The runs below search 13 crystals that contain sulfur for one with a band gap of 3.163 eV, within 0.090 eV. Candidates are taken in turn, and each is calculated with HSE06@PBE in GPAW 26.7.0. The calculations start from crystal structures that had previously been relaxed with PBEsol.

Before any calculation of the target property, the mean atomic mass of every candidate was already available, as listed below.

```
candidate,structure,mean atomic mass (u)
CsBiS2,R-3m,101.50
Na4SeS,P4/mmm,33.83
MgZn2S3,Pmn2_1,41.87
NaBS2,P2_1/c,24.48
Mg7CdTe2S6,P3m1,45.63
Al2SeS,Pmn2_1,41.25
Mg3Se2S,I-4m2,43.82
La4SeSO12,C2,47.70
ZnCd3Te3S,R3m,102.18
GeSnSeS3,P1,61.08
ZnAg2SnS4,Pmn2_1,66.01
Zn4Te2SeS,P-42m,78.47
K2PdS2,Immm,49.75
```

In earlier results for crystals that contain sulfur, a smaller band gap mostly appears together with a higher mean atomic mass, and the search used this relation to decide which candidates to calculate.

For ZnCd3Te3S, the first crystal tried, the result is 1.440 eV. To bring the value up, the search turns to ZnAg2SnS4, which has a lower mean atomic mass of 66.01 u. Its result is 1.384 eV. The result for ZnAg2SnS4 moved away from the target, against the rule of thumb, which shows that the mean atomic mass is not all that matters. The search continues from here. Being below the target, this calls for a lower mean atomic mass. The next candidate is therefore Na4SeS, whose mean atomic mass of 33.83 u leads to 3.165 eV. This crystal is the one that was looked for, and the search stopped here.